The task is to find, among 8 films that contain nitrogen, one whose ionisation energy is 5.4 eV within 0.1 eV. Candidates are calculated one by one with rSCAN, using VASP. Geometries were taken from an earlier relaxation with PBEsol. The table that follows lists the band gap of each candidate, taken from earlier calculations.

| candidate | crystal structure | film | band gap (eV) |
|---|---|---|---|
| ScInN2(110) | P4/mmm | 4.6 Å | 0.3 |
| Si2GeN4(010) | P2_1/m | 7.4 Å | 1.3 |
| Al5B2N7(110) | – | 11 Å, B at the surface | 1.7 |
| TaNO(001) | P2_1/c | 7.7 Å | 2.2 |
| AlN(10-10) | wurtzite | 10.8 Å | 3.1 |
| Al2PN(11-20) | R3m | 5.2 Å | 1.1 |
| Sb3N5(001) | Cmcm | 15.6 Å | 0.4 |
| GaAlN2(110) | P4/mmm | 4.1 Å | 1.5 |

Previous results for films that contain nitrogen indicate that a larger band gap mostly comes with a higher ionisation energy. Candidates are chosen with this in mind. The search starts with Si2GeN4(010). Its ionisation energy is 6.1 eV. This is too high, so a crystal with a smaller band gap comes next: Al2PN(11-20), with 1.1 eV. It gives 5.5 eV. The crystal sought is therefore this one, found within the tolerance of the target after two runs.